Which shear strain ε_xy yields an energy above the undeformed crystal of 3.1 meV/atom (within 0.2 meV/atom) for Al2Pt (Fm-3m)? We answer with PBEsol calculations in the unnamed plane-wave code. Only +0.29, +0.57, +0.86, +1.14, +1.43, +1.71 and +2 % are available as settings for the runs.

A first run at +1.14 % returns 1.3 meV/atom.
We know that the energy rises as the crystal is deformed further. With the current value too low, this points to +1.71 %, which yields 3.0 meV/atom.
That is close enough to the target 3.1 meV/atom, and the search ends. It takes two runs in total.